The aim is to find the share of Se replaced by S at which Sb2Se3 (Pnma) has a formation energy of -0.3120 eV/atom, within 0.0050 eV/atom. The runs were made with SevenNet-0+D3(BJ) in SevenNet 0.13.0. Runs are possible at 0, 16.7, 50, 75 and 100 %, and not at any setting in between.

The first run, at 0 %, gives -0.3011 eV/atom. The first run used a setting at one end of the available range, and its result was too high. Only settings on one side of it remain, so the next run uses 50 %, which gives -0.3374 eV/atom. Following a straight line through the last two runs, the target lies near 15 %. The next run uses 16.7 %, the nearest setting, and gives -0.3136 eV/atom. This is close enough to the target to fall within the tolerance, and the search finishes with three runs.

Below, the same runs are summarized in a single table, ordered as they were carried out.

| share replaced (%) | formation energy (eV/atom) |
|---|---|
| 0 | -0.3011 |
| 50 | -0.3374 |
| 16.7 | -0.3136 |